Using PBE in Quantum ESPRESSO, we look for the biaxial strain in the (001) plane that brings the mean nearest-neighbour distance of Zr2TiSiO8 (I-4m2) to 1.783 Å, within 0.001 Å. The answer has to come from a fixed set of settings, because runs are possible only at -2, -1, 0, +1 and +2 %.

We start with 0 % and obtain 1.796 Å.

The last value is too high, and stretching a crystal usually moves its atoms apart. So we step to -1 %, where the calculation returns 1.790 Å.

If we draw a straight line through the last two results, it hits the target near -2.2 %. At -2 %, the nearest setting, we obtain 1.783 Å.

This result meets the target within the tolerance, and the search ends.